# Adjusting the share of Zn replaced by Mg to set the lattice parameter a of Zn5CdTe6 (Cm)

This section describes a search: at which share of Zn replaced by Mg does the lattice parameter a of Zn5CdTe6 (Cm) come to 23.6370 Å, within 0.0500 Å? The calculations were done with r2SCAN, using VASP. We can run the calculation at 0, 20, 60, 80 and 100 %, and at no other setting.

Our starting point is 100 %, which gives 23.7907 Å. Because the first run already sat at the end of the range and came out too high, every remaining setting lies on one side of it. We therefore continued with 60 % and obtained 23.4614 Å.

A straight line through the last two runs reaches the target at about 81 %. The nearest available setting is 80 %, which gives 23.6230 Å. The result lies within the tolerance, which completes the search after three runs.